**Matching a target volume per atom within a set of crystals of space group Pm-3m that contain sulfur**

The task is to identify which of 10 crystals of space group Pm-3m that contain sulfur has a volume per atom of 12.7 Å³, within 0.8 Å³. The volume per atom is calculated with PBE in VASP, one candidate at a time. Known values of the mean atomic mass are listed for each candidate in the table below.

\begin{tabular}{lr}
\hline
candidate & mean atomic mass (u) \\
\hline
InC3S & 37 \\
Cs3HS & 86 \\
Li3HS & 11 \\
Sn3PbS4 & 86 \\
Tb4S & 134 \\
Be4S & 14 \\
Be3S5 & 23 \\
ZnS7 & 36 \\
Sc6WS & 61 \\
Cd3S2 & 80 \\
\hline
\end{tabular}

Since earlier results for crystals of space group Pm-3m that contain sulfur show a larger volume per atom mostly where the mean atomic mass is higher, the candidates are chosen with this in view. The search begins with Tb4S, which gives 30.3 Å³. The value is above the target. A lower mean atomic mass is therefore sought, and Sc6WS (61 u) is calculated next, giving 22.0 Å³. Since the result is too high, the search moves to a lower mean atomic mass. The candidate Be4S, whose mean atomic mass is 14 u, gives 13.0 Å³. This crystal therefore meets the target of 12.7 Å³, and the search concludes after three runs.